### Biaxial strain in the (001) plane as a control on the volume per atom of Sr2HfTiO6 (Fm-3m)

We search for the biaxial strain in the (001) plane that brings the volume per atom of Sr2HfTiO6 (Fm-3m) to 13.046 Å³ within 0.040 Å³, using PBEsol in Quantum ESPRESSO. Runs are available at -2, -1, 0, +1 and +2 % and at no other setting.

At -2 %, the first calculation yields 12.403 Å³. With the value too low, the study turns to the side that the physics favours, because stretching a crystal usually gives it more volume. It runs 0 % and obtains 12.770 Å³. Since the last step goes the right way but stops short, we move on to +1 % and get 12.962 Å³. The value moves toward the target without reaching it, so the next run goes further, to +2 %, and yields 13.159 Å³. No available setting meets the tolerance. The neighbouring settings +1 % and +2 % bracket the target of 13.046 Å³, yet both miss it. Of the two, +1 % comes closest at 12.962 Å³. Linear interpolation places the target at about +1.4 %.

The next table gives each run from the description above in its original order.

| strain (%) | volume per atom (Å³) |
|---|---|
| -2 | 12.403 |
| 0 | 12.770 |
| 1 | 12.962 |
| 2 | 13.159 |